This search looks for the pressure at which TaVO5 (Cmmm) has a mean nearest-neighbour distance of 1.8086 Å, within 0.0010 Å. Each run uses PBEsol in the unnamed code. Runs are available only at 0, 1.5, 3, 4.5 and 6 GPa.

At 0 GPa, the first run gives 1.8270 Å. So far the result is too high. Because pressure usually brings the atoms closer together, the search moved to 3 GPa. That run gave 1.8149 Å. A straight line through the last two results meets the target near 4.6 GPa. The run at 4.5 GPa gives 1.8092 Å. The search finished after three runs. The last result is within the tolerance.